### Which of the crystals that contain fluorine meets a target density

We look for the crystal among 14 crystals that contain fluorine whose density is 5.296 g/cm³, within 0.200 g/cm³, and calculate the density of one candidate at a time with SevenNet-0+D3(BJ) in SevenNet 0.13.0.

The following table gives the known mean atomic mass of all candidates.

| candidate | structure | mean atomic mass (u) |
|---|---|---|
| AgBF4 | Cmcm | 32.4 |
| Na3LiF4 | Pm-3m | 19.0 |
| RbCdCO3F | P-6m2 | 39.6 |
| MgB2F8 | P-3m1 | 18.0 |
| TiP2O6F2 | P-3m1 | 22.2 |
| BaIF | P4/nmm | 94.4 |
| MgZrF6 | Fm-3m | 28.7 |
| HgF | I4/mmm | 109.8 |
| CsSbF6 | R-3 | 46.1 |
| NaF | rock salt | 21.0 |
| NaLi7F8 | Fm-3m | 14.0 |
| LiF | rock salt | 13.0 |
| CsF | rock salt | 76.0 |
| Cd2HgF6 | Immm | 59.9 |

The search draws on a trend among crystals that contain fluorine: in earlier results, those with a higher mean atomic mass mostly show a higher density.

1. First in line is LiF, with a calculated density of 2.680 g/cm³.
2. Since the value is too low, the search moves to CsSbF6, whose mean atomic mass is higher at 46.1 u. Its result is 4.188 g/cm³.
3. A straight line through the last two results puts the target at a mean atomic mass of about 70.4 u. Of the candidates left, CsF comes nearest with 76.0 u, and it gives 4.579 g/cm³.
4. The result falls short of the target. We turn to a crystal with a higher mean atomic mass, BaIF with 94.4 u, and obtain 5.416 g/cm³.

The search therefore ends with this crystal, after four runs.